### Finding a set band gap among crystals of space group R3

This search covers 12 crystals of space group R3. The target band gap is 3.627 eV, within 0.200 eV. Candidates are calculated one after the other with PW91 in ABINIT. The crystal structures were relaxed beforehand with PBEsol, a different method. The candidates, with their known mean atomic mass:

```
candidate	mean atomic mass (u)
Y3GaO6	43.24
Sr2CaGa3Ge3H3	53.78
Al3GaO6	24.67
Sr2CaGa3Si3H3	42.65
Li7NbO6	16.96
ZrTiCd2O6	45.99
Al3InO6	29.18
V2AgHO6	30.68
Li7SbO6	19.02
Sr2CaGa3Sn3H3	65.30
Y3AlO6	38.97
KLiTa2O6	50.39
```

The choice uses a trend seen before in crystals of space group R3. Crystals of this kind with a higher mean atomic mass mostly have a smaller band gap.

Start with Sr2CaGa3Si3H3. The run gives 0.316 eV.

This is too low. The next choice is Li7NbO6, whose mean atomic mass is lower, at 16.96 u. It gives 3.849 eV.

A linear estimate places the target near a mean atomic mass of 18.57 u. The next candidate is Li7SbO6 (19.02 u), the closest of those remaining, with a result of 3.800 eV.

This crystal is the one sought. The search ends.